## Finding the pressure at which AlCdSbS4 (I-4) reaches a set mean nearest-neighbour distance

I want the pressure at which AlCdSbS4 (I-4) has a mean nearest-neighbour distance of 2.3525 Å, to within 0.0020 Å. The runs are PBEsol calculations in GPAW. The settings available to me are 0, 1.5, 3, 4.5 and 6 GPa, and no others.

Run 1, at 0 GPa, gives 2.3630 Å. The last result is too high, and pressure usually brings the atoms closer together. I therefore chose 3 GPa as the next setting. Result: 2.3432 Å.

The linear estimate from the last two runs is about 1.6 GPa. Nearest setting available: 1.5 GPa. Result: 2.3525 Å. That is within the tolerance, so I stop here after three runs.